**Adjusting pressure to reach a target elastic constant C11 in SrS (rock salt)**

At which pressure does the elastic constant C11 of SrS (rock salt) reach 207 GPa, within 4 GPa? We answer this with calculations using PBEsol in Quantum ESPRESSO. Runs can be done at 0, 2, 4, 6 and 8 GPa, and at no other setting.

The first setting tried is 0 GPa, which gives 123 GPa. The result of the first run, made at the edge of the range of settings, was below the target. This leaves settings on one side only. Of these, 2 GPa is run next, with the result 144 GPa. A linear estimate from the last two runs puts the target near 8.0 GPa. We use the closest available setting, 8 GPa. It gives 205 GPa. This result is within the tolerance, and the search ends after three runs.